# Which share of S replaced by Se gives SnS2 (I-42d) the density we want?

Using PET-MAD-S 1.6 in UPET 0.3.1, we search for the share of S replaced by Se at which the density of SnS2 (I-42d) equals 4.9 g/cm³ within 0.1 g/cm³. The available runs cover 0, 25, 62.5, 87.5 and 100 %, and no other settings.

The calculation at 25 % comes out at 3.9 g/cm³. We are below the target. To find out which direction helps, we run at 0 % as well, which gives 3.6 g/cm³. Going this way made things worse. On the other side, at 62.5 %, the result is 4.4 g/cm³. The result moved the right way without reaching the target. A run further on, at 100 %, gives 4.9 g/cm³. We are within the tolerance now, so the search stops here after four runs.